# Searching among crystals that contain indium for a target minimum direct gap

The aim is to find which of 12 crystals that contain indium has a minimum direct gap of 1.06 eV within 0.10 eV. Calculations with r2SCAN in VASP treat the candidates one after the other. We relax all crystal structures with LDA before these calculations.

The table below lists the mean atomic mass, which we know in advance for all candidates.

| candidate | mean atomic mass (u) |
|---|---|
| AlInO3 (C2/m) | 38 |
| In2Si2O7 (C2/m) | 36 |
| YSc3InN5 (Cm) | 41 |
| La2Sc2InN5 (C2/m) | 55 |
| Al2InN3 (P3m1) | 35 |
| GaIn5N6 (P31m) | 61 |
| ScInN2 (Pna2_1) | 47 |
| InSb (zinc blende) | 118 |
| AlGa2In3N6 (P31m) | 50 |
| Ga2In2As3P (R3m) | 78 |
| LaScAlInO6 (R3) | 42 |
| Al2GaInS6 (R3) | 43 |

The choice of candidates follows a trend seen in earlier results for crystals that contain indium. In these, a higher mean atomic mass usually comes with a smaller minimum direct gap.

AlInO3 comes first, with a calculated minimum direct gap of 3.00 eV.

This is too high, so we turn to a crystal with a higher mean atomic mass: Ga2In2As3P, with a mean atomic mass of 78 u, gives 0.35 eV.

A linear estimate from the last two results places the target near a mean atomic mass of 67 u. The nearest remaining candidate, GaIn5N6 with 61 u, yields 0.42 eV.

Since the result is too low, the next candidate has a lower mean atomic mass. AlGa2In3N6 (50 u) gives 1.08 eV.

This crystal fulfils the criterion, which concludes the search.